**Crystals of three elements and the search for a wanted band gap**

Using HSE06 in VASP, we calculate the band gap of 13 crystals of three elements one after the other until one reaches 2.01 eV within 0.20 eV. All structures enter these calculations after a prior relaxation with r2SCAN. The following table lists the mean atomic mass of each candidate, which is known beforehand.

```
candidate  structure  mean atomic mass (u)
KMnBi         P4/nmm                101.01
TiSeS             Cc                 52.97
CuSi2N3       Cmc2_1                 26.96
Ta2PtW          Ama2                185.20
Al3As2P       Cmc2_1                 43.63
ZrHfO4          R-3m                 55.62
In2Pb2O5        Ima2                 80.45
Mg2TeS         I-42d                 52.07
Li3PO4          Pnma                 14.47
ZnGeP2         I-42d                 49.99
MgSiSe3          R-3                 57.86
MgZn3S4        P-43m                 43.59
ZrTi2O6         Immm                 31.44
```

The choice of the next candidate follows a trend seen in earlier results for crystals of three elements: a higher mean atomic mass mostly comes with a smaller band gap.

For MgSiSe3, our first candidate, the calculation yields 1.54 eV.

Since the result falls short of the target, the next candidate has a lower mean atomic mass. We take Al3As2P (43.63 u) and find 2.50 eV.

A straight line through the last two results puts the target at a mean atomic mass of about 50.89 u. Among the remaining candidates, ZnGeP2 comes nearest (49.99 u), and it gives 1.91 eV.

This crystal matches the target 2.01 eV and ends the search after three runs.